Search over share of Y replaced by In for a given lattice parameter a of YN (rock salt)

Aim: find the share of Y replaced by In at which the lattice parameter a of YN (rock salt) reaches 4.7279 Å, within 0.0100 Å. Calculations with r2SCAN+rVV10 in VASP 6.6.1 answer this. Runs are possible only at 0, 25, 50, 75 and 100 %.

The search starts at 25 %. The result is 4.8408 Å. This is too high. The direction is not yet known, so a second run is made at 50 %. It gives 4.7853 Å. Drawing a straight line through the last two results points to about 76 %. The next run is at 75 %, the nearest possible. It gives 4.7214 Å. This lies within the tolerance. The search is complete after three runs.

Below is the full list of runs, in the order they were carried out.

| share replaced (%) | a (Å) |
|---|---|
| 25 | 4.8408 |
| 50 | 4.7853 |
| 75 | 4.7214 |